The target is a transverse strain of 0.29 % for Al3Ga3AsP5 (Pmm2), with a tolerance of 0.03 %. The setting varied is the strain along [100] under uniaxial stress. Each run uses GFN1-xTB in tblite. Calculations are available only at -1, -0.5, +0.5 and +1 %.

The starting point is -0.5 %. There the value is 0.14 %.

A result that is too low calls for a change of setting. The change is chosen because a crystal that is stretched in one direction usually shrinks across it. -1 % is taken next. It yields 0.27 %. This value is close enough to the target. The search is complete.